We search 10 crystals of space group Pmn2_1 that contain sulfur for a formation energy of −0.427 eV/atom within 0.040 eV/atom, calculating each candidate separately with r2SCAN in the unnamed code. From earlier calculations, the volume per atom of every candidate is known:

```
candidate  volume per atom (Å³)
MnCu2SiS4                18.397
Zr2SO3                   12.075
CdSO4                    12.245
Ag3AsS4                  22.595
TiZnCu2S4                18.890
ZnAu2SiS4                21.139
ZnCu2SiS4                17.917
MgCu2SiS4                18.634
ZnAg2SiS4                20.772
Zn2SeS                   21.118
```

In earlier results, crystals of space group Pmn2_1 that contain sulfur whose volume per atom is larger mostly show a formation energy that is higher. The choice of candidates relies on this.

First, we calculate Ag3AsS4 and obtain −0.173 eV/atom. Too high, so we choose Zn2SeS, whose volume per atom is smaller at 21.118 Å³. Its result is −0.909 eV/atom. A linear estimate through the last two results gives a volume per atom of about 22.085 Å³ for the target. ZnAu2SiS4, at 21.139 Å³, comes closest among those left and yields −0.449 eV/atom. This is the crystal the search looks for, so the search stops.